A search among crystals of space group Cm for a crystal with a given minimum direct gap

Which of 12 crystals of space group Cm has a minimum direct gap of 0.84 eV, within 0.09 eV? We answer this by calculating one candidate at a time with LDA in VASP 6.6.1.

The following table gives, for each candidate, the mean nearest-neighbour distance as found in earlier calculations.

| candidate | mean nearest-neighbour distance (Å) |
|---|---|
| In2Cd3GeO8 | 2.04 |
| ScIn3N4 | 2.11 |
| Ge4SN4O | 1.84 |
| ZnCd3Se4 | 2.51 |
| Zn6Te3SeS2 | 2.40 |
| Zn4TeSe3 | 2.44 |
| ZnCd3S4 | 2.40 |
| NaLaZr2O6 | 2.11 |
| ZrTi2GeO8 | 1.91 |
| Ga2In4As3P3 | 2.47 |
| Y3AlGaIn3N8 | 2.23 |
| ZnCd3Te4 | 2.69 |

To guide the choice, we rely on a trend seen in earlier results for crystals of space group Cm: where the mean nearest-neighbour distance is larger, the minimum direct gap is mostly smaller. We begin with Y3AlGaIn3N8. Result: 1.21 eV. We are above the target and go to a larger mean nearest-neighbour distance: the calculation for Zn6Te3SeS2, with a mean nearest-neighbour distance of 2.40 Å, yields 0.95 eV. A straight line through the two latest points gives a mean nearest-neighbour distance of about 2.47 Å. The nearest candidate left is Ga2In4As3P3 (2.47 Å), which gives 0.21 eV. Too low. The next candidate should have a smaller mean nearest-neighbour distance, so we take Zn4TeSe3, whose mean nearest-neighbour distance is 2.44 Å. Result: 0.82 eV. That meets the target of 0.84 eV, so the search stops with this crystal.